Among 15 crystals that contain oxygen, the target is a maximum zone-centre phonon frequency without LO shift of 236 cm⁻¹ to within 30 cm⁻¹. Calculations use r2SCAN in VASP and treat one candidate at a time. For each candidate, the mean nearest-neighbour distance is known from earlier calculations:

\begin{tabular}{lrr}
\hline
candidate & structure & mean nearest-neighbour distance (Å) \\
\hline
K2O & antifluorite & 2.76 \\
ZrO2 & P2\_1/c & 2.09 \\
ZrHf2O6 & Immm & 2.18 \\
BaHf2PbO6 & Pmm2 & 2.19 \\
CoPdO2 & R-3m & 1.92 \\
V2Si2O7 & Fd-3m & 1.82 \\
InSb2BrO4 & P4/mmm & 2.32 \\
CaAlAsO & P6\_3mc & 2.08 \\
CuO & P4\_2/mmc & 1.94 \\
MnSO4 & Cmcm & 1.58 \\
CoO & rock salt & 2.10 \\
SnO2 & fluorite & 2.20 \\
TiPbTeO2 & P4/mmm & 2.36 \\
Cu2O & antifluorite & 2.21 \\
Mg3Cd2O5 & R-3m & 2.17 \\
\hline
\end{tabular}

Among crystals that contain oxygen, a larger mean nearest-neighbour distance has mostly gone with a lower maximum zone-centre phonon frequency without LO shift in earlier results, and the search uses this as a guide.

We start with MnSO4: 1201 cm⁻¹. The result exceeds the target. Moving to a larger mean nearest-neighbour distance, we take TiPbTeO2 (2.36 Å), which gives 346 cm⁻¹. To bring the value down, K2O is chosen for its larger mean nearest-neighbour distance of 2.76 Å. It yields 219 cm⁻¹. This crystal meets the target of 236 cm⁻¹, and the search stops here.